Locating a prescribed mean nearest-neighbour distance within crystals of space group F-43m

There are 10 crystals of space group F-43m to choose from. We look for one with a mean nearest-neighbour distance of 2.595 Å, within 0.030 Å, calculating one candidate at a time with r2SCAN in GPAW.

For each candidate, the mean atomic mass is known in advance, as listed below.

```
candidate   mean atomic mass (u)
BaSrZrSnO6                 53.09
CsRbPdCl6                  59.72
LaYMgOs                   110.59
LiMgAuSn                   86.73
Li2MgCd                    37.65
Li2AlPt                    58.99
Be5Pd                      25.25
TaAlAgRu                  104.22
V4GaS8                     40.77
BaNaNbBiO6                 55.82
```

Earlier results for crystals of space group F-43m show that those with a higher mean atomic mass mostly have a larger mean nearest-neighbour distance. This trend guides the choice of the next candidate.

1. For BaSrZrSnO6, the first candidate, the calculation yields 2.229 Å.
2. The result falls short of the target. We therefore turn to LiMgAuSn, whose mean atomic mass of 86.73 u is higher. Its value is 2.874 Å.
3. The value lies above the target. A lower mean atomic mass is called for, and CsRbPdCl6, at 59.72 u, gives 2.613 Å.

This lies within the tolerance. This crystal is the one that was sought.